At what thickness of a film with (10-10) faces does InSb (wurtzite) get a minimum direct gap of 0.801 eV, within 0.050 eV? Calculations with PBEsol+D3(BJ) in SIESTA answer that. All calculations start from structures already relaxed with PBE. Runs were only possible at 4, 8.1, 12.1 and 16.1 Å, so the answer is limited to those points.

Starting at 12.1 Å, the result is 0.538 eV. To see which way to go from a value that is too low, a second run at 16.1 Å is needed. It gives 0.330 eV.

On the other side, at 8.1 Å, the result is 0.805 eV. With that, the target is met within tolerance and no further runs are needed.